Finding the right biaxial strain in the (100) plane for the volume per atom of RuP2 (Pnnm)

Our aim was to tune the biaxial strain in the (100) plane until the volume per atom of RuP2 (Pnnm) came within 0.1 Å³ of 13.7 Å³. All runs were done in VASP 6.6.1 with PBEsol. Our choice was restricted to the settings we could actually run, which were -3, -1.5, 0, +1.5 and +3 %.

The run at +1.5 % comes out at 14.6 Å³. So far the value is too high. We know that stretching a crystal usually gives it more volume, so the next step was -1.5 %, which gave 14.0 Å³.

A straight line through the last two runs reaches the target at about -3.0 %. The nearest setting we can use is -3 %, and it gives 13.7 Å³. This is close enough to 13.7 Å³, and we are done after three runs.